Task: find the biaxial strain in the (010) plane at which the volume per atom of Zr2HfNiSi4 (Pm) reaches 16.636 Å³, within 0.020 Å³. Calculations with r2SCAN in VASP. Runs are available only at -2.25, -1.5, -0.75 and 0 %.

Run 1, at -2.25 %: 16.194 Å³. -0.75 % was chosen next because stretching a crystal usually gives it more volume and the value so far is too low. It gives 16.482 Å³. A line through the last two results gives about +0.05 %. Nearest setting is 0 %, result 16.627 Å³. This is within the tolerance around the target of 16.636 Å³, so the search ends here after three runs.